Finding the pressure that gives PtSe2 (CdI2 type) the lattice parameter a we want

Our goal here is a lattice parameter a of 3.727 Å for PtSe2 (CdI2 type), within 0.001 Å. We vary the pressure and calculate each setting with LDA in SIESTA. The settings we can actually compute are 0, 0.5, 1, 1.5 and 2 GPa, and that is the full list.

We begin with 0 GPa, which gives 3.736 Å. Right now we are too high. Here the physics helps: pressure usually shortens the lattice parameters. That points us to 1 GPa, which gives 3.730 Å. We take a linear estimate through the last two runs: about 1.50 GPa. The nearest available setting, 1.5 GPa, gives 3.727 Å. At 1.5 GPa we get 3.727 Å, which meets the target of 3.727 Å, after three runs in all.

The table below lists every run from above, in the order we ran them.

| pressure (GPa) | a (Å) |
|---|---|
| 0 | 3.736 |
| 1 | 3.730 |
| 1.5 | 3.727 |